# Adjusting biaxial strain in the (001) plane to reach a target minimum direct gap in SiGeO4 (Cmmm)

For SiGeO4 (Cmmm), the biaxial strain in the (001) plane is sought at which the minimum direct gap equals 4.537 eV to within 0.010 eV. The minimum direct gap is calculated with HSE06@PBE using GPAW 26.7.0. All calculations start from geometries relaxed with PBE. No settings other than -0.8, 0, +0.8 and +1.6 % could be computed in this series.

The first run, at 0 %, gave 4.630 eV. The value exceeds the target, and one run alone does not indicate the direction. A second run at +1.6 % gave 4.442 eV. According to a linear estimate based on the last two runs, the target lies at about +0.79 %. The nearest possible setting is +0.8 %, and it gave 4.531 eV. The target is thus met within the tolerance, and the search concludes.

The runs described above are listed below in the order in which they were carried out.

\begin{tabular}{lr}
\hline
strain (\%) & minimum direct gap (eV) \\
\hline
0 & 4.630 \\
1.6 & 4.442 \\
0.8 & 4.531 \\
\hline
\end{tabular}